# VB2 (P6/mmm): matching a target entropy at 298 K by varying the pressure

The task was to set the pressure so that VB2 (P6/mmm) had an entropy at 298 K of 10.30 J/(K·mol of atoms), within 0.05 J/(K·mol of atoms). Calculations with PET-OMAD-S in UPET 0.3.1 answered it. The answer had to come from runs at 0, 5, 10 and 15 GPa. Those were the only settings allowed.

We started at 0 GPa. The result was 10.61 J/(K·mol of atoms). The first run had used the setting at one end of the range. Its result was too high. Only settings on one side were left. The next was 5 GPa. It gave 10.28 J/(K·mol of atoms). This was within the tolerance. The search stopped.